For Li2O (antifluorite), the pressure is sought at which the density equals 2.16 g/cm³ to within 0.01 g/cm³. The runs are done with LDA in GPAW 26.7.0. Runs are available only at 0, 3, 6 and 9 GPa.

Starting at 9 GPa gives a value of 2.27 g/cm³. So far the value was too high. The next setting, 3 GPa, lies on the side indicated by the fact that pressure raises the density. Its result was 2.16 g/cm³. This lies within the tolerance of the target, so the search ends.